One at a time, 9 crystals of space group P6_3/mmc are calculated with HSE06+D3(BJ) in VASP until one reaches a band gap of 0.987 eV, within 0.200 eV. The crystal structures were relaxed beforehand with PBEsol. The table lists the known mean atomic mass of each candidate.

\begin{tabular}{lr}
\hline
candidate & mean atomic mass (u) \\
\hline
SiO2 & 20 \\
AlAs & 51 \\
Na3P & 25 \\
Na2CdSn & 69 \\
Na3Bi & 69 \\
AlN & 20 \\
K5AuAs2 & 68 \\
K5AuP2 & 57 \\
AlSb & 74 \\
\hline
\end{tabular}

Earlier results for crystals of space group P6_3/mmc show that a higher mean atomic mass mostly goes with a smaller band gap. This guides the choice.

The search starts with SiO2, which gives 7.093 eV. This is too high, so the next candidate has a higher mean atomic mass: AlSb, at 74 u. It gives 0.000 eV. A straight line through the last two results puts the target at a mean atomic mass of about 66 u. Of the remaining candidates, K5AuAs2 comes nearest, at 68 u, and gives 1.066 eV. That matches the target of 0.987 eV, so this is the crystal sought. The search ends after three runs.